### Tuning the linear thermal expansion coefficient at 300 K of SiO2 (rutile) by pressure

This section reports on a search for the pressure at which SiO2 (rutile) attains a linear thermal expansion coefficient at 300 K of 3.74 ×10⁻⁶/K, with a tolerance of 0.07 ×10⁻⁶/K. All runs use PBEsol in Quantum ESPRESSO 7.5. Only the settings 0, 4, 8 and 16 GPa are open to calculation in the present work.

The initial run was made at 0 GPa and produced 4.22 ×10⁻⁶/K.

The first run used the setting at one end of the range, and its value came out too high. That leaves only the settings on one side, so 4 GPa is tried next. It gives 3.76 ×10⁻⁶/K.

The search is therefore complete, having required two runs in total.